There are 15 candidates, all crystals of space group R-3m that contain arsenic. The goal is a density of 4.42 g/cm³, with a tolerance of 0.10 g/cm³. Calculations use PET-MAD-S 1.6 in UPET 0.3.1, one crystal at a time. The table below gives the known mean atomic mass of each candidate.

| candidate | mean atomic mass (u) |
|---|---|
| Ag4AsF | 87.57 |
| MgSiAs2 | 50.56 |
| NaAsF4 | 28.98 |
| MgIn2As2 | 80.76 |
| MgGa2As2 | 62.72 |
| Cd6As3P | 93.02 |
| Zn6Sb3As | 83.25 |
| KSn2As2 | 85.27 |
| LiSn2As2 | 78.84 |
| Sn4As3 | 99.94 |
| Ag4AsBr | 97.72 |
| MgAl2As2 | 45.62 |
| MgSn2As2 | 82.31 |
| NaSn2As2 | 82.05 |
| As | 74.92 |

Earlier results cover crystals of space group R-3m that contain arsenic. In these, the density is mostly higher where the mean atomic mass is higher. The search uses this as a guide. The opening candidate, Ag4AsF, yields 8.40 g/cm³. The result is too high. Next is MgAl2As2, with a lower mean atomic mass (45.62 u). It gives 3.52 g/cm³. Fitting a straight line to the last two points gives a mean atomic mass of about 53.36 u. MgSiAs2, at 50.56 u, is the nearest match left. It yields 4.46 g/cm³. This is the crystal that was looked for. The search took three runs.